Adjusting the pressure to set the mean nearest-neighbour distance of ZrTaSi2 (Pmmm)

For ZrTaSi2 (Pmmm), the aim was to find the pressure at which the mean nearest-neighbour distance came to 2.653 Å, to within 0.003 Å. This was done by calculations with PBE, using VASP. No settings other than 0, 4, 8, 12 and 16 GPa could be used for the runs.

The value obtained in the first run, at 0 GPa, was 2.669 Å. The current result was too high. As pressure usually brings the atoms closer together, the setting was moved to 4 GPa, where the value came out at 2.652 Å.

This lay within the tolerance of the target, and the search ended there after two runs. Interpolated between the runs, the setting for exactly 2.653 Å came out at about 3.76 GPa.